### KBiO2 (R-3m): control of the volume per atom by variation of the pressure

For KBiO2 (R-3m), the pressure is sought at which a volume per atom of 16.4 Å³ is obtained, with a tolerance of 0.2 Å³. All runs were carried out with PBE in VASP. Runs are possible at 0, 5, 10 and 15 GPa only, and no other settings were considered.

A first run at 0 GPa gives 18.0 Å³. The last value was found to be too high. This points to the side of 10 GPa, because pressure lowers the volume per atom, and a value of 16.1 Å³ was obtained with that setting. The target is bracketed by the runs at 0 GPa and 10 GPa. A calculation at 5 GPa, between the two, gives 16.9 Å³. The search was ended without a match. Although 16.4 Å³ lies between the results of 5 GPa and 10 GPa, adjacent in the set of available settings, both deviate by more than the tolerance. The nearest value, 16.1 Å³, was obtained with 10 GPa, and interpolation places the target at about 8.1 GPa.